The question: at which pressure does the lattice parameter c of Ca2ScNbO6 (P4/mmm) reach 8.138 Å, within 0.004 Å? Calculations with vdW-DF in SIESTA answer it. Only the settings 0, 1.5, 3 and 4.5 GPa are open to us.

The starting point is 4.5 GPa. There the value is 8.087 Å. So far the value is too low. We know that pressure usually shortens the lattice parameters. The search therefore moves to 3 GPa. The result is 8.115 Å. A straight line through the last two runs reaches the target at about 1.8 GPa. The nearest available setting is 1.5 GPa. It gives 8.141 Å. The result is close enough to 8.138 Å. The search is complete after three runs.

For reference, the next table gathers all of these runs in the order in which they were done.

```json
[
  {"pressure (GPa)": 4.5, "c (Å)": 8.087},
  {"pressure (GPa)": 3, "c (Å)": 8.115},
  {"pressure (GPa)": 1.5, "c (Å)": 8.141}
]
```